## Finding the biaxial strain in the (0001) plane at which TiGeC2 (P6_3mc) reaches the wanted mean nearest-neighbour distance

Goal: the biaxial strain in the (0001) plane at which the mean nearest-neighbour distance of TiGeC2 (P6_3mc) reaches 1.9740 Å, within 0.0010 Å. Calculations with LDA in Quantum ESPRESSO answer this. The available settings are limited to -0.8, 0, +0.8 and +1.6 %.

At 0 %, the first run gives 1.9823 Å.

So far the result is too high, and stretching a crystal usually moves its atoms apart. The search therefore moves to -0.8 %, giving 1.9740 Å. This is within tolerance of the target, so the search ends.